Choice of biaxial strain in the (001) plane to reach a specified volume per atom for ZrHfO4 (P-4m2)

Using VASP 6.6.1 with PBE, a series of runs is made to locate the biaxial strain in the (001) plane at which the volume per atom of ZrHfO4 (P-4m2) matches 11.590 Å³ to within 0.030 Å³. Runs may be carried out at -1.2, 0, +1.2 and +2.4 %, and at no other settings.

The search begins at 0 %, where the value is 11.385 Å³. It is known that stretching a crystal usually gives it more volume. With the present value too low, the search therefore moves to +1.2 %, which returns 11.606 Å³.

With this the target of 11.590 Å³ is met to within tolerance, and no further runs are needed. An interpolation between runs places the exact value of 11.590 Å³ at around +1.11 %.